Lattice parameter a of MgPbSeS (R3m) as a function of pressure

This entry determines the pressure at which the lattice parameter a of MgPbSeS (R3m) reaches 4.04 Å, within 0.01 Å, using r2SCAN+rVV10 calculations in the unnamed plane-wave code. The data cover the settings 0, 2, 4 and 6 GPa and no others.

The search begins at 0 GPa, with a result of 4.10 Å.

So far the result is too high, and pressure usually shortens the lattice parameters. The search therefore moves to 4 GPa, which gives 3.98 Å.

On a straight line through the previous two results the target falls at about 2.0 GPa. Running at 2 GPa, the nearest setting, gives 4.04 Å.

Here the result is close enough to 4.04 Å to fall within the tolerance, which ends the search.